The aim was to identify which of 9 films that contain magnesium had a surface energy of 1.433 J/m² within 0.030 J/m². Candidates were calculated one after the other with LDA in CP2K. Values of the mean nearest-neighbour distance from earlier calculations were available for all candidates and are given below.

| candidate | crystal structure | film | mean nearest-neighbour distance (Å) |
|---|---|---|---|
| Mg2C(111) | antifluorite | 18.8 Å | 2.333 |
| MgF2(001) | rutile | 4.6 Å | 1.892 |
| MgSc(110) | CsCl type | 7.6 Å | 3.006 |
| MgSnN2(11-20) | R3m | 3.4 Å | 1.928 |
| Mg3Cd(10-11) | P6_3/mmc | 3.7 Å | 2.954 |
| MgSnO3(0001) | R-3 | 9.4 Å | 1.984 |
| YMg(110) | CsCl type | 16.1 Å | 3.205 |
| MgIn(110) | P4/mmm | 11.6 Å | 3.128 |
| MgZnSeS(11-20) | P3m1 | 6.1 Å | 2.344 |

Earlier results for films that contain magnesium showed that those with a larger mean nearest-neighbour distance mostly had a lower surface energy. This trend guided the choice of candidates. The calculation for MgSc(110), the first candidate, yielded 1.206 J/m². The result fell short of the target, so a candidate with a smaller mean nearest-neighbour distance was calculated next. For MgZnSeS(11-20), with 2.344 Å, the result was 0.523 J/m². With MgZnSeS(11-20), the result moved in the wrong direction, which indicated that the mean nearest-neighbour distance was not all that counted. Further candidates were calculated. Since the value fell short of the target, the next candidate was chosen with a smaller mean nearest-neighbour distance. The calculation for MgF2(001) (1.892 Å) yielded 1.430 J/m². This crystal was therefore identified as the one sought, and the search ended after three runs.